Calculations with PBEsol in GPAW 26.7.0 are used to find which of 14 films with (001) faces that contain oxygen has an ionisation energy of 6.535 eV. Candidates are taken one by one, and a deviation of up to 0.100 eV is accepted. For each candidate, the mean nearest-neighbour distance is already known from previous calculations. The table lists these values.

```
candidate     crystal structure    film  mean nearest-neighbour distance (Å)
SnO2(001)                  Pbcn   7.9 Å                               2.0165
HfGeO4(001)              I4_1/a   5.2 Å                               1.8431
TiO2(001)                  Pnma  13.5 Å                               1.8356
ZrO2(001)                rutile   6.5 Å                               1.9411
Sr2PdO3(001)               Immm   6.4 Å                               2.1997
ZrHfO4(001)                P2_1   5.2 Å                               1.9755
SiO2(001)                rutile   8.1 Å                               1.7042
GeO2(001)                rutile   8.7 Å                               1.8315
HfTiO4(001)                P2_1   5.0 Å                               1.9444
SrWO4(001)               I4_1/a   5.9 Å                               1.8979
Ta2ZnO6(001)                 C2  17.5 Å                               1.8723
TiWO4(001)               P2_1/c   9.8 Å                               1.8806
GeSnO4(001)             P-42_1m   6.1 Å                               1.8279
ZrSiO4(001)              I4_1/a   7.8 Å                               1.7415
```

For films with (001) faces that contain oxygen, earlier results show that the ionisation energy is mostly lower where the mean nearest-neighbour distance is larger. This helps in choosing which candidate to try. SiO2(001) is calculated first. The result is 6.801 eV. Too high. The search moves to a larger mean nearest-neighbour distance and takes ZrSiO4(001) (1.7415 Å). Its result is 7.451 eV. For ZrSiO4(001) the value went the wrong way, contrary to the rule of thumb. The mean nearest-neighbour distance alone does not decide the outcome, and the search continues. Since the value is too high, GeSnO4(001) is chosen next for its larger mean nearest-neighbour distance, 1.8279 Å. It gives 7.884 eV. The result for GeSnO4(001) moved away from the target, against the rule of thumb. So the mean nearest-neighbour distance is not all that counts. The search goes on. Since the value is too high, ZrO2(001) is chosen next for its larger mean nearest-neighbour distance, 1.9411 Å. It gives 6.505 eV. This crystal meets the target, which ends the search after four runs.